Finding the biaxial strain in the (0001) plane at which Os (hcp) reaches a given Fermi velocity

In this exercise we look for the biaxial strain in the (0001) plane at which Os (hcp) has a Fermi velocity of 7.688 ×10⁵ m/s, within 0.010 ×10⁵ m/s. The calculations are done with PBEsol in VASP. Runs are available only at 0, +0.75, +1.5 and +2.25 %, and no intermediate settings may be used.

We begin at 0 % and obtain 7.955 ×10⁵ m/s.

The first run sat at the very edge of the available settings, and its value came out too high. That leaves only one direction in which to move, so the next run uses +1.5 %. The result is 7.787 ×10⁵ m/s.

A straight line through the last two runs reaches the target at about +2.38 %. The nearest available setting is +2.25 %, and it gives 7.691 ×10⁵ m/s.

This falls within the tolerance, and with it the search ends after three runs in all.